The change in volume per atom of gold-doped crystals that contain sulfur and the search for a match

We want a crystal with a change in volume per atom of 1.126 %, to within 0.070 %, from a list of 10 gold-doped crystals that contain sulfur. The calculations, with MACE-MPA-0 in MACE, go one candidate at a time. Here is the distance to the site's neighbours for each candidate, as found in earlier calculations.

| candidate | crystal structure | defect | mean distance to neighbours (Å) |
|---|---|---|---|
| MgHgS2 | P-4m2 | Au-doped, cell of 32 atoms | 2.528 |
| Mn2SiS4 | Pnma | Au-doped, cell of 28 atoms | 2.756 |
| Mg2SnS4 | Pnma | Au-doped, cell of 28 atoms | 2.685 |
| Zn2CdS3 | I-4m2 | Au-doped, cell of 30 atoms | 2.509 |
| AlCuHg2S4 | I-4 | Au-doped, cell of 40 atoms | 2.534 |
| CdZnS2 | P-4m2 | Au-doped, −1.5% biaxial strain in the (001) plane, cell of 32 atoms | 2.517 |
| Mg2Cd4SeS5 | P3m1 | Au-doped, cell of 36 atoms | 2.592 |
| MgCd3S4 | R3m | Au-doped, cell of 32 atoms | 2.553 |
| Zn2Cd4Se5S | P3m1 | Au-doped, cell of 36 atoms | 2.664 |
| Cd3Hg3Te2SeS3 | P31m | Au-doped, cell of 36 atoms | 2.668 |

Among gold-doped crystals that contain sulfur, a larger distance to the site's neighbours has mostly gone together with a larger change in volume per atom in earlier results, and the search makes use of this.

First in line is Au-doped Mg2Cd4SeS5, with a result of 0.139 %. Too low, so we move to a larger distance to the site's neighbours. The choice is Au-doped Mg2SnS4, whose distance to the site's neighbours is 2.685 Å, and its result is 0.410 %. This is too low, so the next candidate should have a larger distance to the site's neighbours: Au-doped Mn2SiS4, with 2.756 Å. It gives 1.152 %. The value now falls within the accepted range around the target, so this is the crystal the search was after.